# Finding the biaxial strain in the (001) plane that gives HfO2 (P4_2/nmc) a chosen mean nearest-neighbour distance

At which biaxial strain in the (001) plane does the mean nearest-neighbour distance of HfO2 (P4_2/nmc) reach 2.064 Å, within 0.002 Å? PBEsol calculations in VASP 6.6.1 answer this. The set of possible settings consists of -1.6, -0.8, 0, +0.8 and +1.6 % and nothing in between.

We start at +1.6 % and obtain 2.073 Å. We know that stretching a crystal usually moves its atoms apart. With the current value too high, this points to +0.8 %, which yields 2.065 Å. The run at +0.8 % gives 2.065 Å and meets the target.